Finding a crystal with a target Fermi velocity among crystals that contain palladium

This search goes through 13 crystals that contain palladium to find one whose Fermi velocity is 3.75 ×10⁵ m/s, within 0.20 ×10⁵ m/s. Candidates are run one at a time with LDA in Quantum ESPRESSO. The following table gives the volume per atom for each candidate, as obtained in earlier calculations.

```json
[
  {"candidate": "FePd (P4/mmm)", "volume per atom (Å³)": 12.8},
  {"candidate": "CdNiPd2 (Pmm2)", "volume per atom (Å³)": 14.1},
  {"candidate": "MgPd (CsCl type)", "volume per atom (Å³)": 14.9},
  {"candidate": "Li2CdPd (Heusler)", "volume per atom (Å³)": 13.7},
  {"candidate": "LiHfPd2 (Heusler)", "volume per atom (Å³)": 15.2},
  {"candidate": "Co2Pd (CdI2 type)", "volume per atom (Å³)": 11.7},
  {"candidate": "ScGaPd2 (Heusler)", "volume per atom (Å³)": 15.1},
  {"candidate": "TaPd2 (Immm)", "volume per atom (Å³)": 14.9},
  {"candidate": "Au3Pd (Cu3Au type)", "volume per atom (Å³)": 15.9},
  {"candidate": "CdPdO2 (P4/mmm)", "volume per atom (Å³)": 11.8},
  {"candidate": "MgPdSb (half-Heusler)", "volume per atom (Å³)": 19.9},
  {"candidate": "HfGaPd2 (Heusler)", "volume per atom (Å³)": 15.5},
  {"candidate": "AuPd (R-3m)", "volume per atom (Å³)": 15.3}
]
```

To choose the next candidate, the workflow relies on earlier results for crystals that contain palladium: in these, a larger volume per atom mostly comes with a higher Fermi velocity. First up is TaPd2, with a result of 5.47 ×10⁵ m/s. That is too high, so the next candidate has a smaller volume per atom: FePd, with 12.8 Å³. It gives 4.71 ×10⁵ m/s. Too high, so we choose a smaller volume per atom. The next candidate is CdPdO2 (11.8 Å³), which gives 3.75 ×10⁵ m/s. Since this matches 3.75 ×10⁵ m/s within the tolerance, the search ends with this crystal.